We want to find the biaxial strain in its plane at which HfS2 (single layer) has an ionisation energy of 7.076 eV, to within 0.009 eV, using HSE06 calculations in VASP. All structures were first relaxed with PBEsol and then used as they were. Calculations are available only at the following settings: 0, +0.75, +1.5 and +2.25 %.

Starting at 0 %, the result is 6.894 eV. The opening run was placed at the edge of the range of settings. Its result fell short of the target, which leaves only the settings on one side to explore. Moving to +1.5 % gives 7.020 eV. From a linear estimate based on the last two runs, the target should be reached near +2.17 %. The closest setting we can use is +2.25 %, and it yields 7.076 eV. This is close enough to 7.076 eV to end the search, which took three runs in total.